Of 12 crystals that contain titanium, which reaches a formation energy of −1.6243 eV/atom (tolerance 0.1000 eV/atom)? Each candidate is calculated in turn with PBEsol in VASP.

Mean nearest-neighbour distance of each candidate, from earlier calculations:

| candidate | structure | mean nearest-neighbour distance (Å) |
|---|---|---|
| HfTi2TaSi4 | Pm | 2.49 |
| Hf2TiMoO8 | P-42m | 1.96 |
| Na4TiZn2SnSe6S2 | Cm | 2.51 |
| TiNbAl10 | P312 | 2.79 |
| CaHfTiSnO6 | F-43m | 2.12 |
| Ti2Al2RhIrRu2 | I4mm | 2.60 |
| TiIrSi2 | P2_1/m | 2.43 |
| YTi2AgO6 | Pmn2_1 | 1.98 |
| TiSiO4 | P-6m2 | 1.67 |
| Hf2Ti5N7 | Immm | 2.12 |
| TiMo | CsCl type | 2.71 |
| ZrTiN2 | P-3m1 | 2.19 |

Earlier results for crystals that contain titanium show that a larger mean nearest-neighbour distance mostly goes with a higher formation energy. This guides the choice of the next candidate.

Run 1: Na4TiZn2SnSe6S2. Result −0.8323 eV/atom.

A smaller mean nearest-neighbour distance should lower the result. Candidate ZrTiN2 (2.19 Å) gives −1.6084 eV/atom.

The target was −1.6243 eV/atom, and this crystal meets it. Search stopped after two runs.